At what share of C replaced by Si does C (diamond) reach a density of 3.332 g/cm³, within 0.050 g/cm³? To find out, I run calculations with PBEsol in VASP. The setup allows runs at 0, 25, 50, 75 and 100 %, with no settings in between or beyond these.

First run: at 50 %, the value is 3.215 g/cm³.

This is below the target. To see how the value responds, I run at 75 % as well and get 2.744 g/cm³.

The value moved away from the target, so I try 25 % in the opposite direction and get 3.349 g/cm³.

That is close enough to the target of 3.332 g/cm³, and the search stops after three runs.

By interpolation, the value would be exactly 3.332 g/cm³ near 28.2 %.